The bulk modulus of HgTe (zinc blende) as a function of pressure

We ask at which pressure the bulk modulus of HgTe (zinc blende) reaches 53.9 GPa, within 2.0 GPa, and answer with PBEsol calculations in Quantum ESPRESSO. Runs are available at 0, 2, 4 and 8 GPa and at no other setting.

Our first run uses 4 GPa and returns 62.5 GPa.

Since the value exceeds the target and one run gives no direction, we add a run at 8 GPa. It returns 81.1 GPa.

A straight line through the two latest points meets the target near 2.2 GPa. At 2 GPa, the closest available setting, we obtain 52.7 GPa.

At 2 GPa, we obtain 52.7 GPa, within the tolerance of the target, after three runs.